Among 10 films that contain indium, the aim is to find one with an ionisation energy of 5.056 eV, within 0.050 eV, calculating one candidate at a time with RPBE in GPAW 26.7.0. Before these calculations, all structures were relaxed with PBEsol.

Earlier calculations give the band gap of each candidate, as listed below.

| candidate | crystal structure | film | band gap (eV) |
|---|---|---|---|
| ScGaIn2N4(11-20) | – | 7 Å, Ga at the surface | 1.5 |
| AlGa3In2N6(10-10) | P31m | 14.8 Å | 1.3 |
| InAlN2(110) | P4/mmm | 8.8 Å | 0.6 |
| GaInAsN(11-20) | P3m1 | 3.6 Å | 1.4 |
| Al3InO6(100) | – | 12 Å, In at the surface | 3.2 |
| In3AsP2(11-20) | P3m1 | 8.4 Å | 1.2 |
| ScInN2(11-20) | – | 7 Å, Sc at the surface | 1.4 |
| AlInCu2O4(010) | C2/m | 4.6 Å | 0.4 |
| In2SbN(11-20) | R3m | 3.9 Å | 1.1 |
| In2SbP(11-20) | R3m | 8.8 Å | 1.1 |

Within films that contain indium, earlier results show that the ionisation energy is mostly higher where the band gap is larger. This tendency guides the selection.

The first candidate is AlInCu2O4(010), with an ionisation energy of 4.366 eV. With the value too low, In2SbN(11-20) follows, having a larger band gap of 1.1 eV. It gives 4.633 eV. Since the value is too low, a crystal with a larger band gap is chosen next. This is ScGaIn2N4(11-20), with 1.5 eV, and it gives 5.557 eV. A straight line through the last two results puts the target at a band gap of about 1.3 eV. Of the candidates left, AlGa3In2N6(10-10) comes nearest at 1.3 eV, and it gives 5.269 eV. Linear estimation from the last two results gives a band gap of about 1.2 eV. Of the remaining crystals, In3AsP2(11-20), at 1.2 eV, lies nearest, and it yields 5.041 eV. Since the result is close enough to the target of 5.056 eV, this is the crystal sought, found after five runs.